We looked for a crystal with a mean nearest-neighbour distance of 2.700 Å, within 0.030 Å, among 12 crystals of three elements. Each candidate was calculated in turn with PBE in CP2K 2026.2. For every candidate, the mean atomic mass had been known beforehand. The values are given below.

| candidate | structure | mean atomic mass (u) |
|---|---|---|
| HfNb3O8 | Immm | 48.77 |
| TiTaC2 | P4/mmm | 63.21 |
| PdIrSi | P-62m | 108.91 |
| Si3Sn2C | P3m1 | 55.61 |
| InCuTe2 | I-42d | 108.39 |
| SiPbO4 | Cmmm | 49.88 |
| KTlI2 | P-3m1 | 124.32 |
| Co4NiSi10 | Immm | 38.35 |
| TaMo2B6 | R-3m | 48.63 |
| SiP2O7 | P2_1/c | 20.20 |
| Cd4TeS3 | Amm2 | 84.18 |
| Li18Si3Sn5 | P3m1 | 30.87 |

In choosing among the candidates, use was made of earlier results for crystals of three elements: those with a higher mean atomic mass had mostly shown a larger mean nearest-neighbour distance. A first calculation, for SiP2O7, gave a mean nearest-neighbour distance of 1.558 Å. The value lay below the target. The next candidate therefore had a higher mean atomic mass: Cd4TeS3, with 84.18 u, which gave 2.620 Å. The result fell short of the target, and a candidate with a higher mean atomic mass was chosen, InCuTe2 at 108.39 u. This gave 2.684 Å. It was thus the crystal that had been looked for, with a result matching the target of 2.700 Å.